# Dependence of the in-plane stress of SiO2 (P6_222) on the biaxial strain in the (0001) plane and search for a target value

The biaxial strain in the (0001) plane at which the in-plane stress of SiO2 (P6_222) reaches -1.08 GPa, within 0.10 GPa, is determined from calculations with PBEsol in SIESTA 5.4.2. Runs are possible at -1, -0.5, +0.5 and +1 % only, and no other settings were considered.

A first run at +0.5 % gives 0.61 GPa. Because more stretching needs more tensile stress, and the current value is too high, the search was moved to -1 %. There, -1.14 GPa was obtained. This result meets the target within the tolerance. The search was accordingly concluded, two runs having been made in all.